**Searching crystals that contain cadmium for a wanted minimum direct gap**

The task is to pick, from 9 crystals that contain cadmium, one with a minimum direct gap of 0.53 eV, allowing 0.06 eV either way. The minimum direct gap of each candidate is calculated with revPBE in GPAW, one at a time. Before these calculations, the structures had been relaxed with another method, PBEsol.

To guide the search, we can use the mean atomic mass of each candidate, which is already known and given in the table.

```
candidate           mean atomic mass (u)
Cd2TeSe (P3m1)                     107.8
LiCdPO4 (Pnma)                      30.6
CdSe (zinc blende)                  95.7
Zn2CdO3 (P6_3mc)                    48.5
MgZn2CdS4 (P3m1)                    49.5
ScCdSbS4 (I-4)                      58.2
Zn3Cd3Te5Se (Cm)                   104.2
AlCdSbS4 (I-4)                      55.6
MgZnCdTe3 (P6_3mc)                  97.5
```

A useful guide here comes from earlier results for crystals that contain cadmium. In these, a higher mean atomic mass is mostly found together with a smaller minimum direct gap, and we chose candidates accordingly.

1. The first candidate is CdSe, and its minimum direct gap comes out as 0.74 eV.
2. That is too high. The next candidate should have a higher mean atomic mass, so we choose Zn3Cd3Te5Se, with 104.2 u, and obtain 0.53 eV.

This crystal fulfils the target of 0.53 eV. It is the one we were looking for, found after two runs.